### Crystals of space group P6/mmm screened for a target volume per atom

We look for a crystal with a volume per atom of 16.97 Å³, within 0.30 Å³, among 8 crystals of space group P6/mmm. Candidates are calculated one at a time with PET-OMat-S, using UPET. The table below lists the mean atomic mass of each candidate, which is already known.

```
candidate  mean atomic mass (u)
NdPt5                       187
ScB2                         22
CaLi9Co2                     18
YIn3Si2                      82
BaAu5                       187
BaAl9Ni2                     41
MgCu2                        50
VAl2                         35
```

In earlier results for crystals of space group P6/mmm, the mean atomic mass and the volume per atom mostly rise together, so that a higher mean atomic mass tends to mean a larger volume per atom. The candidates are picked with this in mind.

A first calculation for BaAl9Ni2 gives a volume per atom of 18.14 Å³.

That is too high. A candidate with a lower mean atomic mass is needed, so ScB2 (22 u) comes next and gives 10.06 Å³.

From the last two results, a straight line reaches the target at a mean atomic mass of roughly 38 u. The remaining candidate closest to this is VAl2, at 35 u, and it gives 14.81 Å³.

The search stops here. Based on the results collected and the rule used for the search, the crystal we are looking for should have a mean atomic mass between 35 u and 41 u, but no candidate that has not yet been tried lies in that interval. The nearest value found was 18.14 Å³, for BaAl9Ni2.